**Which biaxial strain in the (001) plane brings the maximum zone-centre phonon frequency without LO shift of Si7Sn (Amm2) to a set value?**

For Si7Sn (Amm2), find the biaxial strain in the (001) plane that gives a maximum zone-centre phonon frequency without LO shift of 484.2 cm⁻¹, to within 2.0 cm⁻¹. You compute each setting with r2SCAN in VASP. For this task, you pick your runs from -2, -1, 0, +1 and +2 % and from nothing else.

At 0 %, the first calculation yields 495.2 cm⁻¹. This lies too high. To learn which way the value moves, a second run at -2 % follows, giving 509.7 cm⁻¹. The direction was wrong. A run at +1 %, on the opposite side, gives 487.7 cm⁻¹. The direction is right and the step too small. A run at +2 %, further on, gives 480.2 cm⁻¹. No setting reaches the target of 484.2 cm⁻¹. The neighbouring settings +1 % and +2 % give results on either side of it, but neither lies within the tolerance. The closer one is +1 %, with 487.7 cm⁻¹. A straight line between the two results crosses the target at about +1.5 %.

The table below lists every run described above, in the order in which they were made.

```
strain (%)  max. phonon at Γ, no LO shift (cm⁻¹)
0                                          495.2
-2                                         509.7
1                                          487.7
2                                          480.2
```